Which of the crystals of space group P-4m2 has the wanted volume per atom

Which of 14 crystals of space group P-4m2 has a volume per atom of 21.2 Å³, within 0.6 Å³? We calculate the volume per atom for one candidate at a time, using PBEsol in VASP 6.6.1.

For each candidate, the mean atomic mass is known in advance. The values are listed here.

\begin{tabular}{lr}
\hline
candidate & mean atomic mass (u) \\
\hline
Ta2H & 120.97 \\
La2Bi2S4OF & 85.90 \\
TlAgS2 & 94.09 \\
GaCuSe2 & 72.80 \\
HfSnO4 & 60.20 \\
BeAs2C & 42.72 \\
ZnSn2N2 & 66.16 \\
Tl2SbP3 & 103.91 \\
MgAs2C & 46.54 \\
CdP2C & 46.59 \\
SiGe2Sn & 73.01 \\
BeGeSb2 & 81.29 \\
LiTlSe2 & 92.32 \\
HfSiO4 & 45.10 \\
\hline
\end{tabular}

Earlier results for crystals of space group P-4m2 show a trend. Those with a higher mean atomic mass mostly have a larger volume per atom. I used this to choose the next candidate. The search begins with ZnSn2N2. Its volume per atom is 17.3 Å³. The result is below the target. The next candidate should have a higher mean atomic mass. We choose BeGeSb2, at 81.29 u. It gives 25.1 Å³. From the last two results, a straight line suggests a mean atomic mass near 73.72 u. We take SiGe2Sn, whose mean atomic mass is 73.01 u. The result is 24.6 Å³. Since the result is too high, we look for a lower mean atomic mass. GaCuSe2 has 72.80 u. Its result is 21.5 Å³. The value is close enough to 21.2 Å³. This crystal is the answer.